### SiC (wurtzite): pressure required for a specified minimum direct gap

Calculations with HSE06 in Quantum ESPRESSO are used to find the pressure at which SiC (wurtzite) has a minimum direct gap of 5.201 eV, within 0.009 eV. These calculations start from structures relaxed with another method, PBE. Calculations can be performed at 0, 5, 10 and 15 GPa only.

The initial run is made at 0 GPa and gives 5.074 eV. Only settings on one side of the first run remain, since that run sat at the end of the range and fell below the target. Running 5 GPa gives 5.128 eV. The linear estimate from the last two runs is about 11.8 GPa. The run at 10 GPa, the closest available setting, gives 5.178 eV. The result moved toward the target but fell short, so the next run is at 15 GPa, further on. It gives 5.225 eV. Between 10 GPa and 15 GPa the result passes the target of 5.201 eV, but both values stay outside the tolerance and no further setting is available. The best result is 5.178 eV, at 10 GPa. A straight line through the two results reaches the target at about 12.4 GPa.